**Finding the biaxial strain in the (111) plane that gives CdTe (zinc blende) a chosen volume per atom**

This section follows a search for the biaxial strain in the (111) plane at which the volume per atom of CdTe (zinc blende) equals 35.51 Å³ within 0.05 Å³, using Stillinger-Weber in LAMMPS. It is worth keeping in mind that the runs are limited to a fixed set of settings, namely 0, +0.75, +1.5 and +2.25 %.

We start at +1.5 % and obtain 35.14 Å³.

As stretching a crystal usually gives it more volume, and the present value is too low, the search moves towards +2.25 %. With this setting we obtain 35.49 Å³. Since this lies within the tolerance, no further runs are needed. In total the search took two runs.